The question addressed here is at which pressure the lattice parameter a of GeSnO3 (Amm2) comes to 3.938 Å, allowing a deviation of 0.004 Å. Calculations with PET-OMat-S, run in UPET, are used to answer it. Runs can be carried out at 0, 2.5, 5 and 7.5 GPa and at no other settings.

Starting at 2.5 GPa, the value obtained is 3.984 Å. The value so far was too high, and since pressure usually shortens the lattice parameters, the search moved to 5 GPa, which gave 3.959 Å.

A straight line through the last two runs reaches the target at about 7.1 GPa. The nearest available setting is 7.5 GPa, and the run there gives 3.937 Å. That result lies close enough to the target of 3.938 Å, and no further runs were needed.